### Effect of biaxial strain in the (110) plane on the volume per atom of Ba2AgSb (Heusler)

Calculations with PBE in VASP 6.6.1 were run to find the biaxial strain in the (110) plane that brings the volume per atom of Ba2AgSb (Heusler) to 36.1 Å³, within 0.1 Å³. Runs are restricted to -1, -0.5, 0, +0.5 and +1 %, and no intermediate settings can be computed.

At 0 %, the first run gives 36.4 Å³.
So far the value is too high. Since stretching a crystal usually gives it more volume, the next setting lies on the side that corrects this, and -1 % gives 35.9 Å³.
According to a straight line through the last two runs, about -0.60 % should meet the target. The run at -0.5 %, the closest setting, gives 36.1 Å³.
The target of 36.1 Å³ is met within the tolerance, and no further runs are needed.